The aim is to find the biaxial strain in the (0001) plane that brings the volume per atom of AlInAsP (P3m1) to 23.609 Å³, within a tolerance of 0.080 Å³. The calculations are carried out with GFN1-xTB in tblite. It should be recorded that runs were possible at -1.2, 0, +1.2 and +2.4 % and at no other settings.

At 0 %, the result was 23.748 Å³.

Given that stretching a crystal usually gives it more volume, a value that is too high indicates on which side the next setting should lie. Accordingly, -1.2 % was chosen and gave 23.360 Å³.

The target of 23.609 Å³ is bracketed by the results for -1.2 % and 0 %, which are neighbours among the available settings. Both miss the tolerance, so no setting is accepted. The result for 0 % is the closest, at 23.748 Å³. By linear interpolation the target would be reached at about -0.4 %.